**Which strain along [0001] under uniaxial stress gives In2AsP (R3m) the wanted band gap**

Search for In2AsP (R3m): at what strain along [0001] under uniaxial stress is the band gap equal to 0.47 eV, within 0.01 eV? Each run is an r2SCAN calculation in VASP. Runs are available only at -1, -0.5, 0, +0.5 and +1 %.

Starting at +0.5 % gives 0.44 eV. Too low. A second run at +1 % shows which way to go. It gives 0.41 eV. A linear estimate from the last two runs puts the target at about 0.00 %. The next run is at 0 %, the nearest setting. Result: 0.47 eV. This is within the tolerance. The search ends.